For CdCN2 (R-3m), the pressure is varied until the band gap reaches 2.22 eV within 0.01 eV. Each run is a PBEsol calculation in Quantum ESPRESSO. The data set covers 0, 5, 10 and 20 GPa and no intermediate settings.

Starting at 0 GPa gives a value of 2.24 eV. A first run at the edge of the range gave a value that was too high. Because settings remain on one side only, 5 GPa is tried next. It gives 2.22 eV. That result is close enough to 2.22 eV, and the search stops after two runs.